This memo tracks a search over 14 films that contain lead. Target ionisation energy: 6.794 eV, within 0.100 eV. Runs use PBE in Quantum ESPRESSO 7.5, one crystal at a time. Earlier runs already give the band gap for all candidates. See the table.

| candidate | crystal structure | film | band gap (eV) |
|---|---|---|---|
| Ba2PbO4(001) | I4/mmm | 6.7 Å | 1.448 |
| Pb5Te2Se3(100) | C2/m | 6.5 Å | 0.358 |
| Pb2ClOF(110) | Cmme | 10.6 Å | 2.702 |
| PbSbAsO6(11-20) | P312 | 7.8 Å | 2.451 |
| CsPbI3(010) | Pnma | 4.9 Å | 3.059 |
| PbS(001) | rock salt | 18.0 Å | 1.147 |
| Pb3Te2S(10-10) | P-3m1 | 11.7 Å | 0.416 |
| PbF2(111) | fluorite | 10.4 Å | 4.261 |
| Pb3TeSeS(11-20) | P3m1 | 4.4 Å | 1.551 |
| Sn4PbSe5(100) | I4/mmm | 4.3 Å | 1.244 |
| CdPbSeS(11-20) | R3m | 6.2 Å | 2.042 |
| SrPbS2(001) | – | 12 Å, Pb at the surface | 1.463 |
| SnPb4Se5(11-20) | R-3m | 4.4 Å | 1.387 |
| Pb6SeS5(100) | C2/m | 6.4 Å | 0.000 |

For films that contain lead, earlier results show a trend: those with a larger band gap mostly have a higher ionisation energy. The search uses this.

1. First candidate: Pb2ClOF(110). Its ionisation energy is 5.621 eV.
2. Too low, so we look for a larger band gap. PbF2(111) has 4.261 eV. It gives 6.727 eV.

This is the crystal in question, and the search is done.